Here is our question. Which of 13 crystals of space group R3 has a density of 5.1 g/cm³, within 0.3 g/cm³? We calculate the density for one candidate at a time, using PET-OMAD-S in UPET. We already know the mean atomic mass of each candidate. They are shown in the table below.

| candidate | mean atomic mass (u) |
|---|---|
| Mg4SiGe3Se12 | 65 |
| TiAg2WO6 | 54 |
| Ru4Si3Sn | 76 |
| Al7In2Ni6 | 51 |
| Al3GaO6 | 25 |
| AlGaO3 | 29 |
| Ba3Al3SiGe2H3 | 56 |
| InAgAu4 | 168 |
| Li2TaVO6 | 34 |
| Zr3Sn3N8 | 53 |
| Al3Ga3WO12 | 35 |
| Si5GeSnC5 | 33 |
| Ta3MoO6 | 73 |

Here is a useful pattern from earlier results. Among crystals of space group R3, the density is mostly higher when the mean atomic mass is higher. This guides the search.

The search starts at TiAg2WO6. There the density is 7.9 g/cm³.

This result is too high. So we pick a crystal with a lower mean atomic mass. We choose Al3GaO6, whose mean atomic mass is 25 u. It gives 4.6 g/cm³.

A linear estimate from the last two results places the target near a mean atomic mass of 29 u. The closest remaining candidate is AlGaO3, at 29 u, giving 5.3 g/cm³.

Here we have found the crystal we were looking for. No more candidates need checking.